## Biaxial strain in the (001) plane needed for a given Fermi velocity in TaC (rock salt)

At which biaxial strain in the (001) plane does the Fermi velocity of TaC (rock salt) reach 9.928 ×10⁵ m/s, within 0.010 ×10⁵ m/s? Calculations with PBE in FLEUR answer this. Calculations can be done for -3, -2, -1 and 0 % and for no other setting.

The search begins with a run at 0 %, which gives 9.641 ×10⁵ m/s.

The first run at an extreme setting gave a value that was too low. This leaves settings on one side only. We therefore try −2 %. The result is 9.839 ×10⁵ m/s.

Drawing a straight line through the last two results gives about −2.9 %. The nearest setting we can use is −3 %. There the value is 9.926 ×10⁵ m/s.

This falls within the tolerance of the target value, 9.928 ×10⁵ m/s. The search ends after three runs.